There are 8 crystals that contain lithium. We need one with a band gap of 1.2 eV within 0.1 eV. Each candidate is run separately with r2SCAN in VASP. Earlier runs already give the formation energy for all candidates. See the table.

```json
[
  {"candidate": "Li3InMo2As2O14 (P-1)", "formation energy (eV/atom)": -1.97},
  {"candidate": "LiF (zinc blende)", "formation energy (eV/atom)": -3.18},
  {"candidate": "LiNO3 (R3m)", "formation energy (eV/atom)": -0.93},
  {"candidate": "KLiZnTe2 (I-4m2)", "formation energy (eV/atom)": -1.01},
  {"candidate": "Rb2LiVS4 (Fddd)", "formation energy (eV/atom)": -1.40},
  {"candidate": "Li3N (ReO3 type)", "formation energy (eV/atom)": -0.48},
  {"candidate": "LiSc2Pt (Heusler)", "formation energy (eV/atom)": -0.81},
  {"candidate": "LiNbO2 (P6_3/mmc)", "formation energy (eV/atom)": -2.67}
]
```

The choice follows a trend seen in earlier results. For crystals that contain lithium, those with a higher formation energy mostly have a smaller band gap.

Run 1 is Rb2LiVS4. The band gap comes out at 1.9 eV.

Above target. Next candidate: KLiZnTe2, whose formation energy is higher at -1.01 eV/atom. Result: 2.0 eV.

The run on KLiZnTe2 did not follow the formation energy trend. The result moved away from the target. The search goes on. Since the value is too high, a higher formation energy is looked for. LiNO3 (-0.93 eV/atom) is chosen and gives 3.0 eV.

For LiNO3 the result moved away from the target. The formation energy is a rough guide only. We continue. Since the value is too high, I pick Li3N, whose formation energy is higher at -0.48 eV/atom. Result: 1.2 eV.

Li3N gives 1.2 eV. This is within tolerance. Done in four runs.